Searching films that contain phosphorus for a target ionisation energy

The question is which of 12 films that contain phosphorus has an ionisation energy of 5.702 eV, within 0.050 eV. We calculate the ionisation energy one candidate at a time with r2SCAN+D3(BJ) in GPAW 26.7.0. The geometries were taken as relaxed with PBE, a different method from the one used for these results. From earlier calculations, the candidates have the following values of band gap:

| candidate | crystal structure | film | band gap (eV) |
|---|---|---|---|
| B6P(0001) | R-3m | 7.9 Å | 1.5 |
| Ga4BiSbP2(11-20) | – | 8 Å, Bi at the surface | 1.2 |
| Al5Ga5As6P4(11-20) | – | 10 Å, P at the surface | 1.2 |
| Al3Ga2As3P2(100) | Imm2 | 8.0 Å | 1.5 |
| Al3AsP2(100) | Pmn2_1 | 7.9 Å | 1.7 |
| Ga4SbAsP2(11-20) | – | 8 Å, As at the surface | 1.5 |
| AlB2AsP2(11-20) | P3m1 | 3.5 Å | 1.8 |
| AlGaTlP3(010) | Imm2 | 8.0 Å | 1.4 |
| Ga3Sb2P(100) | I-4m2 | 8.5 Å | 0.6 |
| Na2InCuP2(001) | – | 7 Å, Na at the surface | 0.5 |
| Al2GaP2N(100) | I-4m2 | 7.3 Å | 1.3 |
| Al2GaP3(100) | I-4m2 | 7.8 Å | 1.7 |

Earlier results for films that contain phosphorus show that a larger band gap mostly goes with a higher ionisation energy. We use that to guide the choice.

The first candidate is AlGaTlP3(010), and its ionisation energy comes out at 5.406 eV.

That is too low, so we move to a crystal with a larger band gap: B6P(0001), at 1.5 eV. It gives 5.735 eV.

This is the crystal we were looking for, so the search stops after two runs.